At which thickness of a film with (001) faces does the mean nearest-neighbour distance of Na4ZnCdS4 (I222) come to 2.5393 Å, to within 0.0010 Å? Calculations with PBEsol in GPAW 26.7.0 are used to find out. Calculations are available only at the following settings: 5.4, 10.9, 16.3 and 21.8 Å.

Run 1 at 10.9 Å gives 2.5469 Å.

The result exceeds the target. A second run at 16.3 Å, needed to establish the direction, yields 2.5418 Å.

Direction correct, step insufficient. The next run at 21.8 Å gives 2.5393 Å.

The result is within the tolerance, so no further runs are needed. Total: three runs.